Using PBEsol in the unnamed plane-wave code, we look for the biaxial strain in the (001) plane at which SiGeO4 (I4_1md) has an electronic permittivity of 3.900, give or take 0.005. The workflow can run calculations only at -3, -1.5, 0, +1.5 and +3 %.

The first run, at -1.5 %, gives 3.890.

That falls short of the target. To learn which way to move, we run a second calculation at 0 % and obtain 3.915. The search ends without a setting inside the tolerance. The target of 3.900 falls between the results of -1.5 % and 0 %, two neighbouring settings, but neither lands close enough. The better of them is -1.5 %, at 3.890. Linear interpolation between the two results gives about -0.9 % for the target.